The goal is to find, among 9 crystals of space group I4mm that contain chlorine, one with a formation energy of -1.881 eV/atom to within 0.070 eV/atom. We compute the formation energy candidate by candidate, using PBE in Quantum ESPRESSO 7.5. From earlier calculations we already know the mean nearest-neighbour distance of each candidate:

| candidate | mean nearest-neighbour distance (Å) |
|---|---|
| Ba3SrCl4F4 | 2.79 |
| Cs2InSbBrCl5 | 2.95 |
| Cs2ScInBrCl5 | 2.86 |
| BaSr3Cl4F4 | 2.74 |
| Y4Br3ClO4 | 2.54 |
| Y4BrCl3O4 | 2.52 |
| Cs2InBiBrCl5 | 2.98 |
| Cs2YInBrCl5 | 2.93 |
| Cs2InBiBr5Cl | 3.11 |

We can lean on earlier results here. For crystals of space group I4mm that contain chlorine, a larger mean nearest-neighbour distance mostly comes with a higher formation energy.

The search opens with Cs2InBiBrCl5, with a formation energy of -1.438 eV/atom. The value is too high. A crystal with a smaller mean nearest-neighbour distance is taken next, Cs2ScInBrCl5 (2.86 Å), and gives -1.882 eV/atom. This is the crystal that meets -1.881 eV/atom, and we stop.